Using SIESTA with PBEsol, we search for the biaxial strain in the (001) plane that gives Ba2ZrPbO6 (Fm-3m) a band gap of 2.23 eV, accepting any result within 0.02 eV of this value. Only the settings -3, -2, -1 and 0 % are admissible in the runs, which means that the search proceeds over these values alone.

We begin at 0 %, where the calculation yields 1.95 eV.
With the first run placed at the outermost setting and its result below the target, every remaining candidate lies on one side. The next step is -1 %, and it gives 2.09 eV.
A linear estimate based on the two latest runs puts the target near -2.0 %. Running at -2 %, the nearest available setting, we obtain 2.23 eV.
With this value inside the tolerance, the search is complete after three runs.